### The pressure at which Pt2Si (P6_3/mmc) reaches a target volume per atom

At which pressure does the volume per atom of Pt2Si (P6_3/mmc) come to 14.3 Å³, within 0.1 Å³? We determine this with PET-OMat-S in UPET 0.3.1. The available settings are 0, 4, 8, 12 and 16 GPa, and no others.

A first calculation at 0 GPa gives 15.2 Å³. The value so far is too high. Since pressure lowers the volume per atom, the next run moves to 4 GPa, which gives 14.9 Å³. A straight line through the two latest results crosses the target near 12.0 GPa. We therefore calculate at 12 GPa, the nearest setting, and get 14.3 Å³. The run at 12 GPa gives 14.3 Å³, which meets the target of 14.3 Å³. The search takes three runs.